# Finding the pressure at which CoPtO2 (R-3m) reaches a target lattice parameter c

To find the pressure that gives CoPtO2 (R-3m) a lattice parameter c of 17.73 Å (within 0.01 Å), I ran a series of PBEsol calculations in CP2K. The set of settings is fixed at 0, 5, 10 and 15 GPa, and runs outside that set are not possible.

The first calculation is at 0 GPa and yields 17.84 Å. Here it helps to recall that pressure usually shortens the lattice parameters. The value is currently too high, so the next run uses 5 GPa and gives 17.78 Å. From a straight line through the two most recent results, the target should be at about 9.2 GPa. The run at 10 GPa, as close as possible to that, gives 17.73 Å. That is within tolerance of the target, so the search stops here.

To keep track, this table collects each run mentioned above in chronological order.

```
pressure (GPa)  c (Å)
0               17.84
5               17.78
10              17.73
```